**The biaxial strain in the (0001) plane at which Ge (P6_3/mmc) reaches a desired volume per atom**

We look for the biaxial strain in the (0001) plane that brings the volume per atom of Ge (P6_3/mmc) to 25.060 Å³, within 0.100 Å³, using PBE calculations in CP2K. Only the settings -2.4, -1.2, 0, +1.2 and +2.4 % are available for calculation.

The search opens at 0 % with a result of 24.053 Å³.

The current value is too low. It is known that stretching a crystal usually gives it more volume, so the search shifts to +2.4 % and finds 25.018 Å³. This result lies close enough to the target of 25.060 Å³, and the search ends after two runs.